Determination of the pressure that gives Sb (Pm-3m) a prescribed density

Calculations with LAK in VASP 6.6.1 are used to find the pressure at which the density of Sb (Pm-3m) comes to 6.546 g/cm³, allowing a deviation of 0.009 g/cm³. Only the settings 0, 0.5, 1 and 1.5 GPa are accessible to calculation.

Starting at 0 GPa, one obtains 6.420 g/cm³.

The value obtained so far is too low. Since pressure raises the density, the next run is made at 0.5 GPa, which gives 6.482 g/cm³.

According to a straight line through the last two points, the target lies at about 1.02 GPa. Of the available settings, 1 GPa is nearest. It yields 6.542 g/cm³.

This value lies within the tolerance, so no further runs are needed.